Biaxial strain in the (110) plane required for a target band gap in SiC (zinc blende)

This memo describes a search for the biaxial strain in the (110) plane at which SiC (zinc blende) has a band gap of 2.053 eV, within 0.006 eV. Each run is a calculation with HSEsol in VASP. The crystal structures had been relaxed with r2SCAN before these calculations were run. Only the settings 0, +0.5, +1 and +1.5 % can be used for the calculations.

We start at 0 %, which gives 2.169 eV. The starting setting sat at the edge of what is available, and the value it produced is too high. That leaves only settings on one side. Running +0.5 % next gives 2.127 eV. Drawing a straight line through the last two results gives about +1.38 % for the target. The closest setting that can be run is +1.5 %. It gives 2.049 eV. That result is close enough to 2.053 eV, and the search stops.